**Which pressure gives AlPt (P2_13) the wanted lattice parameter a**

At which pressure does the lattice parameter a of AlPt (P2_13) reach 4.826 Å, within 0.003 Å? We answer this with PET-OMAD-S calculations in UPET. The calculations can be set up for the following settings and no others: 0, 2.5, 5 and 7.5 GPa.

The search begins at 0 GPa, with a result of 4.866 Å. It is known that pressure usually shortens the lattice parameters. The value so far is too high, so the next run uses 2.5 GPa, with a result of 4.845 Å. The last two runs define a line that meets the target near 4.8 GPa. Running at 5 GPa, the nearest setting, gives 4.825 Å. The result lies within the tolerance, and the target of 4.826 Å is met after three runs.